At which share of N replaced by P does the volume per atom of WN (WC type) reach 12.77 Å³, within 0.20 Å³? We answer this with mBEEF calculations in VASP. Only 0, 33.3, 66.7, 83.3 and 100 % can be chosen as settings for a run.

The starting run at 100 % comes out at 14.12 Å³. With the first run at one end of the range giving too high a value, the search can only continue toward the other end. The next step is 66.7 %, which yields 12.90 Å³. Since this lies within the tolerance, we stop here.